## How to find the strain along [010] under uniaxial stress that gives Al4Ni3Pt (Pm) a wanted density

Our question is simple to state: what strain along [010] under uniaxial stress brings the density of Al4Ni3Pt (Pm) to 7.743 g/cm³, to within 0.005 g/cm³? Calculations with PBEsol in GPAW will tell us. Runs are available at 0, +1, +2 and +3 % and at no other settings.

Starting at 0 %, the calculation returns 7.838 g/cm³. A value that is too high can be corrected with some basic physics: stretching a crystal usually lowers its density. So we move to +2 %. This gives 7.774 g/cm³.

A straight line through the last two runs reaches the target at about +3.0 %. The nearest available setting is +3 %, which gives 7.743 g/cm³. This lies within the tolerance, so we are done.